Using VASP 6.6.1 with r2SCAN, I went through 12 nitrogen-doped crystals one at a time to find one with a maximum gap near the Fermi level of 1.7 eV, within 0.1 eV.

From earlier calculations, the change in volume per atom of each candidate is already known:

```
candidate  crystal structure                     defect  change in volume (%)
LaP3O9                C222_1  N-doped, cell of 26 atoms                  1.34
AlInO3                   R-3  N-doped, cell of 40 atoms                  0.61
Si4SnC5                  R3m  N-doped, cell of 40 atoms                 -0.41
GeO2                  rutile  N-doped, cell of 24 atoms                  0.95
HfSi4C5                  I-4  N-doped, cell of 40 atoms                 -0.58
SnC                   P6_3mc  N-doped, cell of 32 atoms                  0.35
HfO2                  P2_1/c  N-doped, cell of 24 atoms                  0.96
Na2Zn2O3            P4_32_12  N-doped, cell of 28 atoms                  0.57
MgZnO2                    Pm  N-doped, cell of 32 atoms                  0.66
GeC                     P3m1  N-doped, cell of 40 atoms                 -0.01
Sn4Se5S3                  Cm  N-doped, cell of 24 atoms                 -2.91
NaTlO2                  R-3m  N-doped, cell of 28 atoms                  0.74
```

Earlier results for nitrogen-doped crystals show that those with a larger change in volume per atom mostly have a larger maximum gap near the Fermi level as well. That guides which candidate to try.

The first run is for N-doped NaTlO2: 0.5 eV. The result is below the target, so the next candidate should have a larger change in volume per atom. N-doped HfO2 has 0.96 % and comes out at 3.1 eV. That's too high, so next is a crystal with a smaller change in volume per atom: N-doped GeO2, at 0.95 %. It gives 1.7 eV. So this crystal is the one, and no further candidates need checking.